Here is a search problem. For BeCdNCl (P3m1), at which pressure does the lattice parameter a come to 3.440 Å within 0.010 Å? The runs use WC in SIESTA 5.4.2. The available settings are limited to 0, 5, 10 and 20 GPa.

Our first try is at 0 GPa, and it comes out at 3.583 Å.

So far the result is too high. Here it helps that pressure usually shortens the lattice parameters. Following that, we move to 5 GPa, which gives 3.507 Å.

The last two runs define a straight line that meets the target at around 9.4 GPa. At 10 GPa, the closest setting, we get 3.441 Å.

That is close enough to the target of 3.440 Å, and we can stop.